Which of 12 films with (100) faces that contain nitrogen reaches a minimum direct gap of 1.034 eV, within 0.050 eV? To answer this, I computed the minimum direct gap of one candidate at a time with PBEsol in VASP. The following table gives the previously calculated mean nearest-neighbour distance for each candidate.

```
candidate       crystal structure    film  mean nearest-neighbour distance (Å)
AlGa2N3(100)               Cmc2_1   4.7 Å                                1.854
Li2CN2(100)                I4/mmm   5.5 Å                                1.538
Sc5InN6(100)                 C2/m   6.8 Å                                2.207
NbNO(100)                  I4_1md   3.9 Å                                1.924
AlGa2P2N(100)                Imm2   3.6 Å                                2.071
AlB2N3(100)                 I-4m2   8.1 Å                                1.588
Ga2PN(100)                 Pmn2_1   5.2 Å                                1.997
ZnSiN2(100)                Pna2_1  10.5 Å                                1.764
GaIn2As2N(100)               Imm2   7.7 Å                                2.175
In3As2N(100)                 Imm2   8.1 Å                                2.289
YSc2InN4(100)              I4/mmm   7.0 Å                                2.250
Sr4MgZnN4(100)               Cmmm  10.8 Å                                2.154
```

For films with (100) faces that contain nitrogen, previous results indicate that the minimum direct gap is mostly smaller when the mean nearest-neighbour distance is larger. This guided my selection.

The search opened with Sr4MgZnN4(100), which yielded 0.193 eV. That is too low. Moving to a smaller mean nearest-neighbour distance, I calculated NbNO(100), whose mean nearest-neighbour distance is 1.924 Å, and found 1.971 eV. A straight line through the last two results puts the target at a mean nearest-neighbour distance of about 2.045 Å. Of the remaining candidates, AlGa2P2N(100) comes closest, at 2.071 Å, and it gave 1.041 eV. This matches the target of 1.034 eV within the tolerance, so the search ended here after three runs.